### Target formation energy of NaCu4S4 (P-3m1) and the share of S replaced by Se that yields it

Calculations with PBEsol in VASP determine at which share of S replaced by Se the formation energy of NaCu4S4 (P-3m1) comes to −0.2985 eV/atom within 0.0010 eV/atom. The available settings are limited to 0, 25, 50, 75 and 100 %.

The first run, at 75 %, gives −0.3027 eV/atom. This is too low, and a single run does not show which way to go, so we add a run at 100 %. It gives −0.2991 eV/atom. The search therefore ends after two runs, since the result falls within the tolerance.